## Screening crystals that contain lanthanum for a target mean nearest-neighbour distance

The task is to find, among 16 crystals that contain lanthanum, a crystal with a mean nearest-neighbour distance of 2.54 Å, within 0.06 Å. Candidates are calculated one at a time with SevenNet-l3i5 in SevenNet. Known values of mean atomic mass for all candidates are given below.

```
candidate             mean atomic mass (u)
La2Te2S (P-3m1)                      113.0
La3Al (Cu3Au type)                   110.9
LaSc3B4O12 (R32)                      25.5
LaAs3O9 (C222_1)                      39.1
LaNi4Pt (Cmmm)                        94.8
KLaIrO4 (I4mm)                        62.0
LaLuGa2S6 (P4/mmm)                    64.6
LaLuAl2O6 (P2_1/c)                    46.4
La2ScIn9 (P-3m1)                     113.0
LaCuSO (P4/nmm)                       62.6
La4B2N2O3 (Cm)                        59.4
LaScBe2O5 (Cc)                        31.3
La2V2O9 (C2/m)                        40.3
La4N2O3 (Pnnm)                        70.2
LaHfNO2 (I2_12_12_1)                  72.7
CsLaP2O7 (P4/mmm)                     40.5
```

As a guide, earlier data on crystals that contain lanthanum show that the mean nearest-neighbour distance is mostly larger for those whose mean atomic mass is higher. Candidate 1 is LaCuSO, and the result is 2.39 Å. The value lies below the target, so LaHfNO2, whose mean atomic mass is higher at 72.7 u, is calculated next. It gives 2.19 Å. The result of LaHfNO2 did not follow the working rule and moved away from the target. Other factors besides the mean atomic mass are involved, and further candidates are calculated. Since the value falls short of the target, a crystal with a higher mean atomic mass is chosen next. This is LaNi4Pt, at 94.8 u, which gives 2.54 Å. The result agrees with the target of 2.54 Å within the tolerance. The search ends with this crystal.